At what biaxial strain in the (0001) plane does Cd2PI (R3m) reach a density of 5.218 g/cm³, to within 0.005 g/cm³? Calculations with PBE+D3(BJ) in VASP 6.6.1 can settle this. For this one, runs can be done at -1.5, -1, -0.5 and 0 % and nowhere in between.

The first run, at 0 %, gives 5.105 g/cm³.

The value so far is too low. Since stretching a crystal usually lowers its density, the next setting to try is -0.5 %, and that gives 5.141 g/cm³.

The linear estimate through the last two runs is about -1.57 %. Running the nearest setting, -1.5 %, gives 5.215 g/cm³.

That meets the target within the tolerance, and the search ends here.